**Searching crystals of space group P4mm for a target transverse speed of sound**

This entry looks for a transverse speed of sound of 2.726 km/s, to within 0.050 km/s, among 11 crystals of space group P4mm, calculating one candidate at a time with PET-OMat-S in UPET. Earlier calculations already give the mean nearest-neighbour distance of every candidate, listed below.

```
candidate,mean nearest-neighbour distance (Å)
CrFeNiPt,2.550
ZnFeCuMo,2.594
CoNi3Pt4,2.588
TaAlCoPt,2.558
Ba2TiSnO6,2.159
NbGaRhRu,2.651
Mg2Co3Ni3C2,2.040
MnFeNi9Pd,2.497
NbAlNiCu,2.549
AlGaIrRu,2.600
AlCoCuPt,2.513
```

Within crystals of space group P4mm, earlier results mostly pair a larger mean nearest-neighbour distance with a lower transverse speed of sound. The selection follows this. NbAlNiCu is calculated first and gives 3.019 km/s. Too high. Next is NbGaRhRu, which has a larger mean nearest-neighbour distance (2.651 Å), giving 2.349 km/s. The linear estimate from the last two results is a mean nearest-neighbour distance of about 2.594 Å. Of the crystals left, ZnFeCuMo, at 2.594 Å, is nearest, and it gives 2.584 km/s. A linear estimate from the last two results places the target near a mean nearest-neighbour distance of 2.560 Å. The closest remaining candidate is TaAlCoPt (2.558 Å), which gives 2.715 km/s. Close enough to 2.726 km/s. This crystal is the one, found after four runs.